Take 14 crystals of two elements. We're looking for a Drude plasma energy of 11.6 eV, to within 0.2 eV. We compute one candidate at a time, with AM05 in VASP 6.6.1. Each candidate has a known Fermi velocity from earlier calculations. They are listed below.

| candidate | structure | mean Fermi velocity (×10⁵ m/s) |
|---|---|---|
| AlCo | CsCl type | 3.24 |
| AlRe2 | I4/mmm | 4.90 |
| ScRu | CsCl type | 5.26 |
| NbRh | P4/mmm | 6.17 |
| AlAu2 | I4/mmm | 11.55 |
| AlRu | CsCl type | 5.71 |
| TiAl3 | I4/mmm | 4.63 |
| NiCu | P4/mmm | 2.84 |
| AlP2 | P6/mmm | 12.83 |
| AlNi | P4/mmm | 7.12 |
| NbMo | CsCl type | 8.65 |
| YS | rock salt | 8.92 |
| YSe | rock salt | 8.48 |
| NiRu | P4/mmm | 3.70 |

Earlier results on crystals of two elements tell us something. Fermi velocities and Drude plasma energies mostly rise together there. A higher Fermi velocity points to a higher Drude plasma energy. That guides the search.

1. The first run is NbMo, and it gives 8.5 eV.
2. The value is too low, so we move to a higher Fermi velocity. We take AlP2 (12.83 ×10⁵ m/s) and get 11.7 eV.

This crystal fits. The search ends here.